The question is this. Which of 13 sheets that contain bismuth has an ionisation energy of 5.28 eV, within 0.08 eV? The ionisation energy is calculated for one candidate at a time, with optB88-vdW in CP2K 2026.2. Each candidate's band gap is available from earlier calculations. These values appear in the table that follows.

```
candidate	form	band gap (eV)
BiSb3S6	single layer	0.9
SrBiS2F	single layer	0.9
BiSbBr6	single layer	2.6
Bi4BrCl3O4	single layer	2.5
Bi5SbTe9	single layer	0.9
BiSb5Se9	single layer	0.7
BiSb3Se6	single layer	0.7
BiSb3Te6	single layer	0.8
PbBi2Te4	2 layers	0.7
Bi2Se3	single layer	0.9
BiSbTe2Se	single layer	0.8
Bi2Sb4Se9	single layer	0.7
Bi5SbSe9	single layer	0.8
```

Earlier results suggest a rule that holds for sheets that contain bismuth. Where the band gap is larger, the ionisation energy is mostly higher as well. We follow this rule in choosing candidates.

The starting candidate is SrBiS2F. The value obtained is 5.44 eV. Too high. We move to a smaller band gap and select BiSb3Te6, with 0.8 eV. There the value is 5.31 eV. The result matches the target of 5.28 eV. This crystal is the one sought.